Which biaxial strain in the (001) plane brings the density of GaAs (zinc blende) to 5.09 g/cm³? We accept results within 0.01 g/cm³. Each run is done with CP2K at the PBE level. Only the settings -1.2, 0, +1.2 and +2.4 % are available for runs.

We start at 0 %. The result is 5.01 g/cm³. The search stands at a value that is too low. It is known that stretching a crystal usually lowers its density. Following that, the next setting is −1.2 %. It gives 5.08 g/cm³. The result falls within the tolerance. The search is done, with two runs in total.